The aim is to find the biaxial strain in the (001) plane at which Cr3Ge (Pm-3n) has a density of 8.098 g/cm³ to within 0.020 g/cm³, using PBE in GPAW. Only -2, -1, 0, +1 and +2 % can be used as settings for the runs.

The first run, at 0 %, gives 7.877 g/cm³. Because stretching a crystal usually lowers its density, a result that is too low calls for a move towards −2 %. That run gives 8.099 g/cm³. Close enough to 8.098 g/cm³, so the search is complete.